This memo tracks a search on RuO4 (P-43n). The pressure is varied until the effective electron mass is 2.06 mₑ within 0.01 mₑ. All runs use r2SCAN+rVV10 in VASP 6.6.1. The run grid is fixed at 0, 0.5, 1 and 2 GPa. Points between these settings cannot be run.

The first run is at 0.5 GPa. It gives 2.11 mₑ. The value is above target. To find the direction, we run at 2 GPa. Result: 1.99 mₑ. By a straight line through the last two results, the target lies at about 1.12 GPa. Closest setting: 1 GPa. It gives 2.06 mₑ. This is within the tolerance. The search ends after three runs.